It is asked which of 9 crystals that contain cadmium has a transverse speed of sound of 2.019 km/s, within 0.050 km/s. The transverse speed of sound is calculated with PET-OMat-S+D3(BJ) in UPET 0.3.1 for one candidate at a time.

Earlier calculations provide the mean nearest-neighbour distance for every candidate. These values are collected in the following table.

```
candidate	mean nearest-neighbour distance (Å)
Ga2CdSiAs4 (I-42m)	2.423
ScZnCdCuS4 (I-4)	2.353
HgCdSe2 (P3m1)	2.661
HgCdTe2 (P3m1)	2.830
Cd2Hg2Te3Se (Cm)	2.748
Lu2CdS4 (spinel)	2.572
Sc4CdAs4S (R3m)	2.571
V2Cd2O7 (Fd-3m)	1.961
Cd5TeSeS3 (Imm2)	2.598
```

Earlier results for crystals that contain cadmium show that those with a larger mean nearest-neighbour distance mostly have a lower transverse speed of sound. This is used to guide the choice of candidates.

The first candidate is Cd2Hg2Te3Se, for which a transverse speed of sound of 1.308 km/s is obtained. The value is too low. The next candidate is therefore Sc4CdAs4S, whose mean nearest-neighbour distance is smaller, at 2.571 Å, and for which 1.021 km/s is obtained. The result obtained for Sc4CdAs4S does not follow the expected trend and moves away from the target. Hence the mean nearest-neighbour distance is not all that counts, and additional candidates are calculated. A crystal with a smaller mean nearest-neighbour distance is needed because the last value is too low. The choice falls on ScZnCdCuS4 (mean nearest-neighbour distance 2.353 Å), which gives 2.003 km/s. The result lies within the tolerance of the target, so this is the crystal that was looked for, and the search is concluded after three runs.